Selection of a crystal by density from crystals that contain tin

We screen 14 crystals that contain tin for a density of 3.66 g/cm³, within 0.10 g/cm³, calculating one candidate after another with PBE in VASP. The candidates, with their known mean atomic mass:

\begin{tabular}{lr}
\hline
candidate & mean atomic mass (u) \\
\hline
W4Sn (F-43m) & 170.8 \\
SnO (Cmce) & 67.4 \\
TiSn (Cm) & 83.3 \\
Sn3Br (P6/mmm) & 109.0 \\
SnPb3S4 (Cmmm) & 108.6 \\
Sn2TeO2 (P-6m2) & 79.4 \\
CaSn4 (Pm-3m) & 103.0 \\
SiSn2 (P6/mmm) & 88.5 \\
BeSn (rock salt) & 63.9 \\
SnP2 (Imma) & 60.2 \\
Cd2SnO3 (P-6m2) & 65.3 \\
Si3Sn4 (C2/m) & 79.9 \\
Zn2SnO3 (P6/mmm) & 49.6 \\
GeSn3P (P4/mmm) & 91.9 \\
\hline
\end{tabular}

The choice is guided by earlier results for crystals that contain tin: where the mean atomic mass is higher, the density is mostly higher as well. The search begins with GeSn3P, at 6.03 g/cm³. Too high, so we move to a lower mean atomic mass: BeSn, with 63.9 u, gives 5.84 g/cm³. To lower the result, Zn2SnO3 is chosen for its lower mean atomic mass of 49.6 u. It gives 3.67 g/cm³. The result is within tolerance, and the search ends with this crystal after three runs.